Searching over the biaxial strain in the (001) plane for a wanted volume per atom of GaInAsP (Pmm2)

At which biaxial strain in the (001) plane does the volume per atom of GaInAsP (Pmm2) reach 24.34 Å³? We allow a tolerance of 0.02 Å³ and find the answer with WC calculations in GPAW 26.7.0. Only the following settings are open to us for calculations: -1, -0.5, 0, +0.5 and +1 %. Any answer must come from one of these.

The search starts at 0 %, where the result is 24.11 Å³. Let us use what we know from physics. The current value is too low, and stretching a crystal usually gives it more volume. That points us toward +0.5 %, and the calculation gives 24.22 Å³. The last two runs define a straight line, and that line reaches the target near +1.05 %. The closest setting on offer is +1 %. It gives 24.34 Å³. This is close enough to the target of 24.34 Å³, so the search ends after three runs.